# Selecting from crystals that contain magnesium by band gap

The target is a band gap of 4.68 eV, within 0.10 eV. The candidates are 12 crystals that contain magnesium. Each is calculated in turn with mBJ in VASP 6.6.1. The structures used here come from a relaxation with HSE06. Below, each candidate appears with its known mean atomic mass.

```
candidate,structure,mean atomic mass (u)
MgS,P3m1,28.2
Mg5TeSe2S2,Cm,47.1
Mg5ZnO6,P-6m2,23.6
Mg5HgO6,P-6m2,34.8
Mg2ScCuS4,I-42m,35.7
MgVSbO6,Cm,32.6
MgGeP2,I-42d,39.7
MgO2,Pa-3,18.8
MgCN2,R-3m,16.1
MgZn3C4N8,R-3m,23.8
Mg5CdO6,P-6m2,27.5
Mg5TeSe4,I4/m,56.5
```

We limit the rule to crystals that contain magnesium. For these, earlier results show that a higher mean atomic mass mostly means a smaller band gap. The next candidate is chosen accordingly. Mg5CdO6 is calculated first. Its band gap is 3.43 eV. The value falls short of the target. We pick a lower mean atomic mass. MgCN2 has 16.1 u and yields 5.17 eV. A linear estimate asks for a mean atomic mass of about 19.3 u. Of the remaining crystals, MgO2 is nearest, with 18.8 u. This gives 6.87 eV. This result of MgO2 runs against the guide. So the mean atomic mass is not the only thing that counts. We go on with the search. Since the result is too high, the next choice is MgZn3C4N8, with a higher mean atomic mass of 23.8 u. The calculation gives 3.62 eV. The last two results define a straight line. It reaches the target at a mean atomic mass of roughly 22.2 u. The nearest candidate left is Mg5ZnO6, at 23.6 u, which gives 4.63 eV. This crystal meets the target of 4.68 eV. The search stops here.